The aim is to find the biaxial strain in the (110) plane that gives ZnS (zinc blende) a volume per atom of 18.922 Å³, to within 0.050 Å³. Runs with PBEsol in Quantum ESPRESSO 7.5 settle the question. Runs are available only at the following settings: -2, -1, 0, +1 and +2 %.

Starting at 0 %, the calculation gives 19.158 Å³. So far the result is too high. It is known that stretching a crystal usually gives it more volume, which points the search toward -2 %. That run gives 18.703 Å³. From a straight line through the two latest results, the target should be reached at roughly -1.0 %. At -1 %, the nearest setting available, the result is 18.928 Å³. This is close enough to 18.922 Å³, so no further runs are needed.